The question was which of 12 crystals that contain selenium had a maximum zone-centre phonon frequency without LO shift of 225.8 cm⁻¹, within 7.0 cm⁻¹. The maximum zone-centre phonon frequency without LO shift was calculated for one candidate at a time with r2SCAN in GPAW.

Earlier calculations had given the mean nearest-neighbour distance for each candidate, listed in the table below.

```
candidate           mean nearest-neighbour distance (Å)
Na3PSe4 (I-43m)                                    2.51
Pb3Te2Se (P-3m1)                                   3.18
HgPbSeS (P3m1)                                     2.70
FeSe2 (Pnnm)                                       2.36
Zn2HgTe2Se (I-4m2)                                 2.60
CdHg2Se3 (P3m1)                                    2.67
NaGaSe2 (I4/mcm)                                   2.62
Ge2TeSe (P4/mmm)                                   2.90
ZnPbSe2 (P6_3mc)                                   2.57
Hg3Te2Se (I-4m2)                                   2.77
NbAu3Te3Se (R3m)                                   2.62
Y4As2Se3 (P-6m2)                                   2.83
```

The choice of candidates followed earlier results for crystals that contain selenium, in which a larger mean nearest-neighbour distance mostly came with a lower maximum zone-centre phonon frequency without LO shift.

1. The search began with CdHg2Se3, which gave 182.9 cm⁻¹.
2. To raise the value, ZnPbSe2 was calculated next, its mean nearest-neighbour distance being 2.57 Å and thus smaller. The result was 210.4 cm⁻¹.
3. From the last two results, a straight line gave a mean nearest-neighbour distance of about 2.51 Å for the target. Na3PSe4, at 2.51 Å, was the nearest remaining crystal and gave 412.3 cm⁻¹.

After three runs, the search ended without a match. The results so far and the rule that guided the search placed the mean nearest-neighbour distance of the wanted crystal between 2.51 Å and 2.57 Å, but none of the untried candidates fell in that range. The closest result was that of ZnPbSe2, at 210.4 cm⁻¹.